Which of 12 films with (100) faces has a net spin moment per atom of 0.63 μB, within 0.06 μB? The search answers this by calculating one candidate at a time with PBE in VASP. For each candidate, the density of states near the Fermi level is already known from previous calculations. The table collects these values.

```json
[
  {"candidate": "CoRuSi2(100)", "crystal structure": "P2_1", "film": "13.8 Å", "DOS within 0.2 eV of the Fermi level (states/eV per atom)": 0.50},
  {"candidate": "YFe2B2(100)", "crystal structure": "I4/mmm", "film": "7.2 Å", "DOS within 0.2 eV of the Fermi level (states/eV per atom)": 0.61},
  {"candidate": "MnCoB2(100)", "crystal structure": "Pmn2_1", "film": "6.0 Å", "DOS within 0.2 eV of the Fermi level (states/eV per atom)": 0.51},
  {"candidate": "Ni2Pd(100)", "crystal structure": "Immm", "film": "4.0 Å", "DOS within 0.2 eV of the Fermi level (states/eV per atom)": 1.63},
  {"candidate": "Ni2CuPt(100)", "crystal structure": "–", "film": "9 Å, Cu at the surface", "DOS within 0.2 eV of the Fermi level (states/eV per atom)": 1.32},
  {"candidate": "Fe5Ni(100)", "crystal structure": "Cmmm", "film": "6.0 Å", "DOS within 0.2 eV of the Fermi level (states/eV per atom)": 1.06},
  {"candidate": "Co3Ni2RhIr2(100)", "crystal structure": "–", "film": "10 Å, Rh at the surface", "DOS within 0.2 eV of the Fermi level (states/eV per atom)": 1.32},
  {"candidate": "CrCuF4(100)", "crystal structure": "Cmmm", "film": "6.8 Å", "DOS within 0.2 eV of the Fermi level (states/eV per atom)": 0.68},
  {"candidate": "ZrCoH3(100)", "crystal structure": "Cmcm", "film": "7.1 Å", "DOS within 0.2 eV of the Fermi level (states/eV per atom)": 0.43},
  {"candidate": "CoCu(100)", "crystal structure": "C2/m", "film": "16.4 Å", "DOS within 0.2 eV of the Fermi level (states/eV per atom)": 0.90},
  {"candidate": "FeNi(100)", "crystal structure": "C2/m", "film": "12.3 Å", "DOS within 0.2 eV of the Fermi level (states/eV per atom)": 1.03},
  {"candidate": "CrCoSi2(100)", "crystal structure": "P2_1", "film": "9.1 Å", "DOS within 0.2 eV of the Fermi level (states/eV per atom)": 0.78}
]
```

The choice of candidates is guided by earlier results. For films with (100) faces, those with a higher density of states near the Fermi level mostly have a larger net spin moment per atom.

The search starts with Co3Ni2RhIr2(100). The result is 1.05 μB. The target is lower than this. A lower density of states near the Fermi level is needed. Fe5Ni(100), with 1.06 states/eV per atom, yields 2.37 μB. For Fe5Ni(100), the value went the wrong way. The density of states near the Fermi level alone does not decide the outcome. The search continues. To bring the value down, we take ZrCoH3(100), a crystal with a lower density of states near the Fermi level of 0.43 states/eV per atom. The result is 0.16 μB. A linear estimate gives about 0.56 states/eV per atom for the density of states near the Fermi level. Among the remaining crystals, YFe2B2(100) at 0.61 states/eV per atom is nearest. It gives 0.55 μB. A linear estimate from the last two results gives a density of states near the Fermi level of about 0.65 states/eV per atom. The closest remaining candidate is CrCuF4(100), with 0.68 states/eV per atom. Its result is 0.63 μB. This is within the tolerance. This crystal is the one sought.